Uniaxial strain along z as a means of setting the band gap of Al2O3 (corundum)

At what uniaxial strain along z does the band gap of Al2O3 (corundum) reach 6.04 eV, within 0.02 eV? We answer this with LDA calculations in the unnamed plane-wave code. Runs are limited to 0, +0.75, +1.5, +2.25 and +3 %, and no intermediate settings are available.

We begin at 0 %, which gives 6.43 eV.

A value that is too high at the outermost setting leaves only one direction for the search. The next run therefore used +0.75 %, and the value obtained was 6.36 eV.

The last step went the right way but not far enough, so the next run is at +1.5 %, further on. It gives 6.25 eV.

The last two results define a straight line that meets the target at about +2.93 %. At +3 %, the nearest setting available, the value is 6.03 eV.

With 6.03 eV at +3 %, the target is reached, and the search stops after four runs.

All runs mentioned in this section appear in the table that follows, arranged in the order of their execution.

<table>
<tr><th>strain (%)</th><th>band gap (eV)</th></tr>
<tr><td>0</td><td>6.43</td></tr>
<tr><td>0.75</td><td>6.36</td></tr>
<tr><td>1.5</td><td>6.25</td></tr>
<tr><td>3</td><td>6.03</td></tr>
</table>